The search seeks, among 13 crystals of three elements, one with a band gap of 5.874 eV to within 0.200 eV, calculating each candidate in turn with PW91 in VASP 6.6.1. The calculations use structures relaxed earlier with PBEsol. For each candidate the mean atomic mass is known beforehand:

```
candidate	structure	mean atomic mass (u)
Sn2TeS	R-3m	99.27
LiHS	Ama2	13.34
CaSO4	P6_222	22.69
GeBiTe2	R-3m	134.20
FeNiB	Ima2	41.78
AlIn5Pt3	P3m1	131.81
GaCuF4	Cmmm	34.88
Si2CO6	C222	18.24
VGaC2	P6_3mc	36.17
Al5PtW2	P4/mmm	87.21
CoRh2O4	spinel	46.96
MgZnO2	P3m1	30.42
HfSiO4	Cmmm	45.10
```

Earlier results for crystals of three elements show that those with a higher mean atomic mass mostly have a smaller band gap, which guides the choice of candidates. Calculation begins with Sn2TeS, whose band gap is 0.000 eV. Too low, so the search turns to a lower mean atomic mass, choosing Si2CO6 (18.24 u), which gives 6.046 eV. It is thus the crystal sought, found after two runs.